This section searches for the biaxial strain in the (0001) plane at which Zr3TiN4 (R-3m) has a density of 7.09 g/cm³, within 0.01 g/cm³. The runs use PBEsol in Quantum ESPRESSO. At present, the runs are limited to -3, -2, -1 and 0 %.

A first calculation at 0 % yields 7.01 g/cm³. The value so far is too low. Since stretching a crystal usually lowers its density, the next run uses -1 %, which gives 7.09 g/cm³. That result is close enough to 7.09 g/cm³, and the search stops after two runs.